### Biaxial strain in the (001) plane required for a target strain normal to the plane in MnCo3 (P4/mmm)

The biaxial strain in the (001) plane that brings the strain normal to the plane of MnCo3 (P4/mmm) to 2.720 % ± 0.300 % is sought, using PBE in VASP. Only the following settings are available for runs: -2, -1, +1 and +2 %.

Starting at +2 % gives -2.643 %. The current value is too low, and a crystal that is stretched in a plane usually gets thinner across it. The search therefore moves to -1 %. The result there is 1.431 %. A linear estimate from the last two runs puts the target at about -1.9 %. The run at -2 %, the closest setting, gives 2.889 %. The target is met within the tolerance, which ends the search.